**How the biaxial strain in the (0001) plane can be chosen to give Ti (hcp) a set minimum optical phonon frequency**

We now ask at which biaxial strain in the (0001) plane the minimum optical phonon frequency of Ti (hcp) reaches 168.15 cm⁻¹, to within 0.50 cm⁻¹, and we answer this with calculations using MEAM in LAMMPS. Here the choice is limited: a run can be performed at -1.6, -0.8, 0, +0.8 and +1.6 %, and at no other setting.

Our first run is made at 0 % and returns 170.37 cm⁻¹.

We are above the target and need a second point to see which way to go. At +0.8 % the calculation gives 172.63 cm⁻¹.

Fitting a straight line to the last two points, we expect the target at about -0.79 %, so the next run is at -0.8 %, the nearest available setting. It yields 168.09 cm⁻¹.

With 168.09 cm⁻¹ at -0.8 %, the target of 168.15 cm⁻¹ is reached, and the search ends after three runs.